Finding the biaxial strain in the (001) plane that gives Al2GaN3 (Cm) a target density

The task is to find the biaxial strain in the (001) plane at which Al2GaN3 (Cm) has a density of 4.10 g/cm³, to within 0.01 g/cm³. The calculations use PBE in the unnamed plane-wave code. The available settings are 0, +1.2, +2.4 and +3.6 %, and no others can be used for a run.

The starting run at 0 % comes out at 4.16 g/cm³.

At this point the value is too high. Recall that stretching a crystal usually lowers its density. Following this, we move to +2.4 %, which gives 4.04 g/cm³.

Drawing a straight line through the last two points, we expect the target at about +1.2 %. At +1.2 %, the nearest setting we can use, the result is 4.10 g/cm³.

Since this lies within the tolerance, we stop here.

The table below lists every run described above, in the order in which it was made.

\begin{tabular}{lr}
\hline
strain (\%) & density (g/cm³) \\
\hline
0 & 4.16 \\
2.4 & 4.04 \\
1.2 & 4.10 \\
\hline
\end{tabular}